### Finding the pressure that gives ScN (rock salt) a chosen Debye temperature

Which pressure gives ScN (rock salt) a Debye temperature of 912.87 K, within 1.00 K? To find out, we calculate the Debye temperature with PBEsol in VASP at several settings. Only the settings 0, 1.5, 3 and 6 GPa are open to calculation, and no values in between can be tried.

Our first calculation is made at 0 GPa. It gives 905.23 K. An extreme setting was used first, and it produced a value below what we want. The search can only go one way from there. The next run, with 3 GPa, gives 919.36 K.

Drawing a straight line through the last two results, we expect the target at roughly 1.6 GPa. We run at 1.5 GPa, the closest available setting, and obtain 912.41 K. The run at 1.5 GPa, with 912.41 K, meets the target, and we stop after three runs.

All of these runs are gathered in the table that follows, listed in the order in which they were done.

```
pressure (GPa)  elastic Debye temperature (K)
0                                      905.23
3                                      919.36
1.5                                    912.41
```